Calculations with PBEsol, run in GPAW, are made one candidate at a time to find which of 11 crystals that contain copper reaches a formation energy of -0.2571 eV/atom, within 0.0500 eV/atom. For each candidate, the mean nearest-neighbour distance is already available from earlier calculations.

```
candidate	mean nearest-neighbour distance (Å)
In2Cu (antifluorite)	2.71
Ta2CuRu (I4/mmm)	2.75
ZnCu2SnO4 (P-3m1)	1.89
In3Cu (C2/m)	2.79
GaInCu2S4 (I-42m)	2.31
Cs2InCuCl6 (P-3m1)	2.74
SrCu2O3 (Cmmm)	2.02
CuAg2AsS4 (Ama2)	2.30
Al3Cu (I4/mmm)	2.76
GaCd2CuS4 (I-42m)	2.36
NiCuAuSn (Pmm2)	2.64
```

Earlier results for crystals that contain copper show that those with a larger mean nearest-neighbour distance mostly have a higher formation energy. This guides the choice of candidates.

For In3Cu, the first candidate, the calculated formation energy is 0.0759 eV/atom.

The result lies above the target. The next candidate therefore has a smaller mean nearest-neighbour distance: NiCuAuSn, at 2.64 Å, which gives -0.0571 eV/atom.

A linear estimate from the last two results places the target near a mean nearest-neighbour distance of 2.41 Å. The closest remaining candidate is GaCd2CuS4 (2.36 Å), which yields -0.6076 eV/atom.

No match was found. The expected mean nearest-neighbour distance lies between 2.36 Å and 2.64 Å, based on the results collected and on the rule that steered the search. None of the candidates not yet tried falls inside this interval. The one that came closest was NiCuAuSn, with -0.0571 eV/atom.